Finding the biaxial strain in the (001) plane that gives CoNiPdPt (Pm) a chosen mean nearest-neighbour distance

Goal: find the biaxial strain in the (001) plane at which the mean nearest-neighbour distance of CoNiPdPt (Pm) equals 2.5951 Å to within 0.0004 Å. Method: EAM calculations in LAMMPS. For this question, the set of allowed settings is fixed: -1, -0.5, 0, +0.5 and +1 %.

Run 1 is at 0 % and gives 2.6016 Å. Too high. A single run does not say which way to change the setting, so the next run is at +1 %. It gives 2.5952 Å. This lies within the tolerance around the target, and the search is complete after two runs.